The band gap of Al2InAs3 (P3m1) is to be brought to 2.166 eV, within 0.010 eV. The required strain along [0001] under uniaxial stress is found by runs with PBE0, done in PySCF. Before these calculations, the structures had been relaxed with PBEsol. No settings other than 0, +0.8, +1.6 and +2.4 % can be used for the runs.

At +0.8 %, a first value of 2.243 eV is obtained.
This result is too high. To find the direction, a second run is needed. At +2.4 %, it gives 2.081 eV.
A straight line through the last two results points to about +1.56 %. The closest available setting, +1.6 %, gives 2.166 eV.
This is within the tolerance, and the search ends.